Which crystal, of 10 crystals of space group F-43m, reaches a shear modulus of 107 GPa, within 2 GPa? Candidates are calculated singly with PET-OMat-S in UPET 0.3.1.

From earlier calculations, the volume per atom is known for every candidate:

\begin{tabular}{lr}
\hline
candidate & volume per atom (Å³) \\
\hline
ZrVMnOs & 14.9 \\
TiCuPbH6 & 11.1 \\
AlMo4Se8 & 20.8 \\
BeFeNiSi & 9.8 \\
Mn4AlCuSe8 & 21.4 \\
Fe2CoPb & 14.2 \\
GdScIr4 & 17.6 \\
GeSnO4 & 25.1 \\
ScHfGaAu & 19.4 \\
ScAlCdAu & 19.1 \\
\hline
\end{tabular}

In earlier results for crystals of space group F-43m, volume per atom and shear modulus mostly move in opposite directions. A candidate with a larger volume per atom is therefore expected to have a lower shear modulus. For GeSnO4, the first candidate, the shear modulus comes out as 17 GPa. The last result is too low. A smaller volume per atom points to TiCuPbH6 (11.1 Å³), which gives 22 GPa. The result falls short of the target, so a crystal with a smaller volume per atom follows. BeFeNiSi, with 9.8 Å³, gives 106 GPa. A match. Search finished after three runs.